## Tuning the lattice parameter b of TaNbN (Cm) by varying the share of Nb replaced by V

To find the share of Nb replaced by V at which TaNbN (Cm) has a lattice parameter b of 8.970 Å (within 0.020 Å), I ran rev-vdW-DF2 calculations in CP2K 2026.2. The set of possible settings is fixed: 0, 33.3, 66.7 and 100 %.

A first calculation at 0 % returns 9.181 Å. The opening run was at the limit of the settings and gave too high a value. All other settings are therefore on the same side, and 33.3 % came next. It returned 9.096 Å. The direction was right, but the step was too small. Going further to 66.7 % gives 8.966 Å. With this result inside the tolerance, the search is complete after three runs. Interpolated, the exact target of 8.970 Å corresponds to about 65.7 %.